## Selection of a crystal with a specified electronic permittivity from crystals of space group I4/mmm

Among 11 crystals of space group I4/mmm, one with an electronic permittivity of 4.234, within 0.080, was sought. The electronic permittivity was calculated for one candidate at a time with Quantum ESPRESSO 7.5 at the PBE level. Values of band gap from earlier calculations are collected below for all candidates.

| candidate | band gap (eV) |
|---|---|
| Al2O3 | 4.306 |
| Li2PdH4 | 1.306 |
| BaC2 | 1.625 |
| CaC2 | 1.346 |
| Li2PtH4 | 1.907 |
| Na4BrCl3 | 4.675 |
| Na2PtH4 | 2.150 |
| Cs2HgPdCl6 | 1.249 |
| MgC2 | 1.764 |
| SrC2 | 1.681 |
| BaO2 | 2.338 |

Since, for crystals of space group I4/mmm, a larger band gap has mostly been accompanied by a lower electronic permittivity in earlier results, candidates are chosen with this in view. The calculations began with Na2PtH4, whose electronic permittivity came out as 3.461. The value falls short of the target. Accordingly, Cs2HgPdCl6, whose band gap is smaller at 1.249 eV, was calculated next and yielded 4.246. This crystal meets the tolerance and is recorded as the result of the search, which required two runs.